# Biaxial strain in the (100) plane as a route to a target density in Al2Cu (I4/mcm)

Task: find the biaxial strain in the (100) plane that gives Al2Cu (I4/mcm) a density of 4.40 g/cm³, within 0.01 g/cm³. The answer comes from SevenNet-0 calculations done in SevenNet. A run can be set up at -2.4, -1.2, 0, +1.2 and +2.4 %, but not at any other setting.

The first run, at +2.4 %, gives 4.36 g/cm³.

The current result is too low, and stretching a crystal usually lowers its density. The search therefore continues with 0 %, which gives 4.40 g/cm³.

This meets the target. At 0 % the value is 4.40 g/cm³, close enough to 4.40 g/cm³. It took two runs.